**Finding the biaxial strain in the (001) plane that gives Zn3CdHgSe5 (Imm2) the volume per atom we want**

We run MACE with MACE-MPA-0+D3(BJ) on Zn3CdHgSe5 (Imm2) and change the biaxial strain in the (001) plane until the volume per atom lands on 25.63 Å³, within 0.02 Å³. The runs are limited to 0, +1, +2 and +3 %, and nothing in between.

Running first at +1 %, we get 25.36 Å³.

Right now we are too low. Here the physics helps: stretching a crystal usually gives it more volume. That points us to +3 %, which gives 25.62 Å³. We now hit 25.63 Å³ within the tolerance, which finishes the search after two runs.